# A search over the biaxial strain in the (001) plane for a chosen strain normal to the plane of BeInN (Cmce)

For BeInN (Cmce), the goal is a strain normal to the plane of -0.828 % within 0.090 %, and PET-MAD-S 1.6 calculations in UPET 0.3.1 are used to find the biaxial strain in the (001) plane that achieves it. Runs were possible at -1, -0.5, +0.5 and +1 % and at no other settings, which limits the question to these points.

The search opens with a run at -0.5 %, which gives 0.455 %. The value so far was too high. Because a crystal that is stretched in a plane usually gets thinner across it, the next run used +1 %, which gave -0.864 %. The result falls within the tolerance, which ends the search after two runs.